We need the biaxial strain in the (100) plane that brings the volume per atom of ZrTi3Si4 (Cmc2_1) to 15.2 Å³, within 0.1 Å³. Runs are made with PET-OMat-S in UPET. The run grid is fixed at -3, -1.5, 0, +1.5 and +3 %. Points between these settings cannot be run.

First run, at 0 %: 15.7 Å³. It is known that stretching a crystal usually gives it more volume. The value is too high, so −1.5 % is the next setting. It gives 15.4 Å³.

By a straight line through the last two results, the target lies at about −2.5 %. Closest setting: −3 %. It gives 15.2 Å³. The result is close enough to 15.2 Å³. The search ends here, after three runs.